At what biaxial strain in the (001) plane does the mean nearest-neighbour distance of NaLi2TiCuSe4 (P-42m) come to 2.490 Å, within 0.001 Å? Calculations with PBE in GPAW 26.7.0 will settle this. It is worth stating the constraint explicitly: the only settings available for runs are -3, -2, -1 and 0 %.

A first run at 0 % yields 2.514 Å.

The value so far is too high. Since stretching a crystal usually moves its atoms apart, the next setting should lie on the side this indicates, and so we take −1 %, which gives 2.506 Å.

If we draw a straight line through the last two points, it meets the target near −3.0 %. We take −3 %, the closest setting we have, and obtain 2.490 Å.

This result is within the tolerance, so the search is finished.